**Adjusting biaxial strain in the (001) plane to reach a target mean nearest-neighbour distance for Cu3Ag3Sn2 (Pm)**

Using VASP 6.6.1 with r2SCAN, we determined which biaxial strain in the (001) plane brings the mean nearest-neighbour distance of Cu3Ag3Sn2 (Pm) to 2.712 Å, allowing a deviation of 0.001 Å. Runs are available at 0, +0.8, +1.6 and +2.4 % and at no other settings.

The first run, at 0 %, gives 2.698 Å.

Given that stretching a crystal usually moves its atoms apart, and that the value found so far is too low, the search continues at +1.6 %. The result there is 2.709 Å.

The last two values, joined by a straight line, point to about +2.04 %. Since +2.4 % is the closest available setting, it was used next and gives 2.712 Å.

This lies within the tolerance, and the search ends here.